**Searching crystals that contain tantalum for a target formation energy**

Which of 10 crystals that contain tantalum has a formation energy of -0.402 eV/atom, within 0.090 eV/atom? The formation energy is determined for one candidate at a time with VASP using PBE.

Previous calculations have established the mean nearest-neighbour distance for each candidate, and the table that follows gathers these results.

| candidate | structure | mean nearest-neighbour distance (Å) |
|---|---|---|
| Na2TaZnO4 | P-6m2 | 2.04 |
| TiTa2Nb2Ru5 | P4/mmm | 2.70 |
| Li2TaSbO6 | R-3 | 1.98 |
| LaTa2AlO8 | Cm | 1.93 |
| TaW3 | Ama2 | 2.64 |
| LiTa2AuO6 | R3 | 2.01 |
| TaNbN | P4/nmm | 2.24 |
| ScTaGePb3 | C2 | 2.93 |
| Li2ScTaIr4 | R-3m | 2.64 |
| TaWMo2As2P2 | Pmm2 | 2.51 |

Earlier results for crystals that contain tantalum point to a common trend: where the mean nearest-neighbour distance is larger, the formation energy is mostly higher as well. This relation guided the choice of candidates.

LiTa2AuO6 is taken as the first candidate and yields -2.188 eV/atom.

The value lies below the target, which points to a candidate whose mean nearest-neighbour distance is larger. For Li2ScTaIr4, with 2.64 Å, the result is -0.562 eV/atom.

Joining the last two results by a straight line suggests a mean nearest-neighbour distance near 2.70 Å. The nearest remaining candidate is TiTa2Nb2Ru5, with 2.70 Å, for which the result is -0.359 eV/atom.

As this result meets the target within the tolerance, this crystal is the one being looked for, and the search was complete after three runs.